We seek the biaxial strain in the (001) plane at which Ge3N4 (Fd-3m) has a minimum direct gap of 1.807 eV, to within 0.020 eV, and we use PBE+D3(BJ) in VASP to find it. The calculations cover only the settings -1.5, -0.75, 0, +0.75 and +1.5 %.

We begin at 0 % and obtain 1.943 eV. The result lies above the target. Since a single run does not show the direction, we try -1.5 % next and obtain 2.041 eV. A linear estimate from the last two runs places the target near +2.08 %. We run at +1.5 %, the closest available setting, and obtain 1.690 eV. Drawing a straight line through the last two results, we expect the target at about +0.50 %. The nearest setting we can use is +0.75 %, which yields 1.816 eV. With this value inside the tolerance, the search stops. It takes four runs in all.